The question is which of 10 crystals with the rock-salt structure has a lattice parameter a of 5.3019 Å, within 0.0500 Å. I calculate the lattice parameter a for one candidate at a time with PBE in VASP.

For every candidate I already have the mean atomic mass:

\begin{tabular}{lr}
\hline
candidate & mean atomic mass (u) \\
\hline
PtGe & 133.9 \\
TaAl & 104.0 \\
PC & 21.5 \\
MgSe & 51.6 \\
BeAs & 42.0 \\
PbO & 111.6 \\
TaH & 91.0 \\
BeMo & 52.5 \\
WC & 97.9 \\
TlBr & 142.1 \\
\hline
\end{tabular}

In earlier results for crystals with the rock-salt structure, the ones with a higher mean atomic mass have mostly shown a larger lattice parameter a. This guides which candidate I try next.

Run 1: BeMo, with a lattice parameter a of 4.6159 Å. Since the result falls short of the target, I choose TaH, with a higher mean atomic mass of 91.0 u. It yields 4.3139 Å. With TaH, the value moved away from the target. This shows that the mean atomic mass is not the only thing that counts. I continue. With the result below the target, I go to a higher mean atomic mass and calculate TlBr (142.1 u). It gives 6.7575 Å. From a straight line through the previous two points, I expect the target at a mean atomic mass of roughly 111.7 u. I calculate PbO (111.6 u), the nearest one left, and obtain 5.2566 Å. With this crystal the target is met, and I end the search after four runs.